Identification among films that contain lutetium of a crystal with a given surface energy

The aim is to identify, among 17 films that contain lutetium, one whose surface energy equals 1.48 J/m² within 0.07 J/m². Each candidate is calculated separately in MACE using MACE-MPA-0. For each candidate, the mean nearest-neighbour distance is available from earlier work and appears in the table below.

<table>
<tr><th>candidate</th><th>crystal structure</th><th>film</th><th>mean nearest-neighbour distance (Å)</th></tr>
<tr><td>LuYO3(11-20)</td><td>P3m1</td><td>5.4 Å</td><td>2.1329</td></tr>
<tr><td>LuSc2N3(10-10)</td><td>P-3m1</td><td>11.2 Å</td><td>2.1432</td></tr>
<tr><td>Lu2Al2SiGe(100)</td><td>Imm2</td><td>7.9 Å</td><td>2.6025</td></tr>
<tr><td>LuPtBi(110)</td><td>half-Heusler</td><td>11.8 Å</td><td>2.8065</td></tr>
<tr><td>Lu2Si2O7(110)</td><td>C2/m</td><td>5.3 Å</td><td>1.7355</td></tr>
<tr><td>Lu2Si3N4O3(100)</td><td>P-42_1m</td><td>11.4 Å</td><td>1.7536</td></tr>
<tr><td>LuBi(001)</td><td>rock salt</td><td>6.1 Å</td><td>3.1138</td></tr>
<tr><td>LuN(001)</td><td>rock salt</td><td>7.0 Å</td><td>2.3001</td></tr>
<tr><td>LaLuO3(010)</td><td>P2_1/m</td><td>7.5 Å</td><td>2.1909</td></tr>
<tr><td>ThLuAl6(11-20)</td><td>P-6m2</td><td>12.6 Å</td><td>2.8259</td></tr>
<tr><td>LuNbO4(001)</td><td>P2_1</td><td>16.0 Å</td><td>2.0305</td></tr>
<tr><td>LuNi4P2(001)</td><td>P4_2/mnm</td><td>7.1 Å</td><td>2.3149</td></tr>
<tr><td>LuTaO4(001)</td><td>P2/c</td><td>7.9 Å</td><td>1.9497</td></tr>
<tr><td>CsLuS2(11-20)</td><td>R-3m</td><td>4.0 Å</td><td>2.8284</td></tr>
<tr><td>LuGaO3(001)</td><td>C2/m</td><td>6.0 Å</td><td>1.9034</td></tr>
<tr><td>NaLuSeS(110)</td><td>I4_1md</td><td>11.9 Å</td><td>2.6776</td></tr>
<tr><td>NaLuO2(001)</td><td>I4_1/amd</td><td>7.5 Å</td><td>2.2135</td></tr>
</table>

For films that contain lutetium, previous results show a tendency for the surface energy to be lower where the mean nearest-neighbour distance is larger. This is used to guide the search.

The first candidate is CsLuS2(11-20), whose surface energy comes out as 0.34 J/m².

This lies below the target. With its smaller mean nearest-neighbour distance of 2.0305 Å, LuNbO4(001) is calculated next and gives 1.94 J/m².

The straight line defined by the last two results meets the target at a mean nearest-neighbour distance of approximately 2.2599 Å. The next calculation is therefore for LuN(001), whose mean nearest-neighbour distance of 2.3001 Å is the closest available, and it gives 1.14 J/m².

A linear estimate from the two most recent results places the target near a mean nearest-neighbour distance of 2.1855 Å. The closest remaining candidate is LaLuO3(010) (2.1909 Å), which yields 1.02 J/m².

Contrary to expectation, LaLuO3(010) gives a value further from the target. The mean nearest-neighbour distance is evidently not the only factor, and the search proceeds. With the value too low, LuYO3(11-20) is chosen next for its smaller mean nearest-neighbour distance of 2.1329 Å. The calculation returns 1.46 J/m².

This lies within the tolerance around the target of 1.48 J/m², so this crystal is the one sought. The search required five runs.